This search looks for the biaxial strain in the (111) plane that brings the mean nearest-neighbour distance of Nb3Pt (Pm-3n) to 2.669 Å within 0.002 Å, using VASP 6.6.1 with r2SCAN. You can choose from -3, -1.5, 0, +1.5 and +3 %. Other settings cannot be run.

The first run, at +3 %, gives 2.677 Å. Running 0 % next gives 2.660 Å. This setting was chosen because the value was too high and stretching a crystal usually moves its atoms apart. Going by a straight line through the two latest results, the target should be at roughly +1.6 %. So we take +1.5 %, the nearest available, and obtain 2.668 Å. This is within the tolerance of the target, so the search stops here.

The table below lists every run described above, in the order they were carried out.

| strain (%) | mean nearest-neighbour distance (Å) |
|---|---|
| 3 | 2.677 |
| 0 | 2.660 |
| 1.5 | 2.668 |